Among 9 crystals of space group R3m, I want the one whose Drude plasma energy comes to 4.23 eV within 0.05 eV. The Drude plasma energy is calculated with r2SCAN in the unnamed plane-wave code, candidate by candidate.

From earlier calculations I already have the volume per atom of each candidate:

```
candidate  volume per atom (Å³)
VWPC                       12.1
Hf2CN                      15.2
TiNbC                      13.7
TiWN                       12.1
In2SbN                     24.1
RuWN                       11.6
NbVCN                      10.0
VWN                        11.3
TaMoCN                     10.8
```

I go by a trend from earlier results for crystals of space group R3m: the ones with a larger volume per atom mostly have a lower Drude plasma energy.

1. Run 1 is TiWN, giving 4.80 eV.
2. Too high, so next a crystal with a larger volume per atom: Hf2CN, at 15.2 Å³. It gives 4.25 eV.

This is the crystal sought. Search finished after two runs.